The question is which of 14 crystals that contain sulfur has an effective hole mass of 0.338 mₑ, within 0.030 mₑ. The effective hole mass is calculated with GLLB-SC in GPAW 26.7.0, one candidate at a time. The atomic positions and cell shapes had been optimized beforehand with PBEsol. The candidates and their minimum direct gap, as known from earlier calculations, are set out below.

\begin{tabular}{lrr}
\hline
candidate & structure & minimum direct gap (eV) \\
\hline
GeSnTeS & R3m & 0.37 \\
MgZnCd2S4 & P3m1 & 2.96 \\
Zn3Te2S & I-4m2 & 1.94 \\
RbBiS2 & R-3m & 3.07 \\
CaS & rock salt & 5.35 \\
Zn3BeS4 & P3m1 & 4.33 \\
BeHgS2 & P-4m2 & 2.25 \\
ZnS & wurtzite & 3.85 \\
MgS & P6\_3mc & 6.35 \\
MgZnSeS & Pmm2 & 3.75 \\
AgBiS2 & R-3m & 1.95 \\
CdGePbS4 & I-4 & 3.67 \\
MgHgS2 & P3m1 & 1.87 \\
BeS & zinc blende & 7.48 \\
\hline
\end{tabular}

In earlier results for crystals that contain sulfur, the minimum direct gap and the effective hole mass mostly rise together, and this relation guided which candidate came next. A calculation for RbBiS2, the first candidate, yields 0.923 mₑ. The result lies above the target, and the search moves to a smaller minimum direct gap. For GeSnTeS (0.37 eV) the calculation yields 0.088 mₑ. A linear estimate from the two latest results places the target near a minimum direct gap of 1.18 eV. The nearest remaining crystal is MgHgS2 (1.87 eV), which yields 0.426 mₑ. The search ended without a match. Taken together, the results and the rule that guided the search place the sought crystal at a minimum direct gap between 0.37 eV and 1.87 eV, yet none of the remaining candidates falls within that interval. The closest value obtained was that of MgHgS2, at 0.426 mₑ.